What number of layers gives SnO (Pmn2_1) the wanted ionisation energy

I search for the number of layers that gives SnO (Pmn2_1) an ionisation energy of 5.6 eV (tolerance 0.1 eV), calculating with rVV10 in Quantum ESPRESSO 7.5. I can only run the calculations at 1, 2, 3 and 4 layers.

First run at 3 layers: 5.2 eV. This falls short of the target. I do not yet know the direction, so the second run is at 1 layer. Result: 5.6 eV. That is inside the tolerance, and I need no further runs.